We want to know at which biaxial strain in the (10-10) plane the strain normal to the plane of ScAlO3 (R32) comes to -0.6 %, give or take 0.1 %. The calculations were done with rigid-ion Morse in LAMMPS. I should say that runs are possible at -1.5, -0.75, +0.75 and +1.5 % and at nothing in between.

Starting at +1.5 %, the result was -1.2 %.

Up to now the value is too low. It is known that a crystal that is stretched in a plane usually gets thinner across it. Following that, the search moves on to -0.75 %, where the result is 0.7 %.

The linear estimate from the two latest runs is about +0.79 %. At +0.75 %, the nearest setting available, the result was -0.6 %.

With -0.6 % at +0.75 %, the target is met. In all, this took three runs.

I have collected all of these runs in the table below, kept in the order in which they were made.

| strain (%) | normal strain (%) |
|---|---|
| 1.5 | -1.2 |
| -0.75 | 0.7 |
| 0.75 | -0.6 |